The task is to find, among 11 crystals of space group R-3m, a crystal whose density is 11.422 g/cm³ to within 0.300 g/cm³. Each candidate is calculated separately using MACE 0.3.16 with MACE-MPA-0. The following table lists the known mean atomic mass for each candidate.

| candidate | mean atomic mass (u) |
|---|---|
| Ge7Se5S2 | 69 |
| PdBi | 158 |
| Hg2SeS | 128 |
| Mg2Ga3InO8 | 36 |
| Mg3ZnGe2O8 | 29 |
| CoNi4Si10 | 38 |
| TiTaAl3Co3 | 61 |
| Hf2Ta3N5 | 97 |
| TaVC2 | 64 |
| ZrWN2 | 76 |
| MgPd4O8 | 44 |

Earlier results for crystals of space group R-3m show that those with a higher mean atomic mass mostly have a higher density, and I used this to guide my choice.

Starting with Ge7Se5S2, I get 5.223 g/cm³ for the density. Since the result is too low, I moved to PdBi, whose mean atomic mass is higher at 158 u. The result is 11.388 g/cm³. This crystal meets the target of 11.422 g/cm³, and I stopped the search here.